## Finding the strain along [001] under uniaxial stress that gives SiGe (zinc blende) a set mean nearest-neighbour distance

Using PBEsol in the unnamed code, we searched for the strain along [001] under uniaxial stress giving a mean nearest-neighbour distance of 2.395 Å for SiGe (zinc blende), to within 0.001 Å. Only the settings -3.6, -2.4, -1.2 and 0 % were accessible to the calculations.

Starting at 0 %, we obtained 2.399 Å. So far the value had been too high. As stretching a crystal usually moves its atoms apart, the search continued at −1.2 %, where the result was 2.395 Å. It was within the tolerance, so the search stopped there.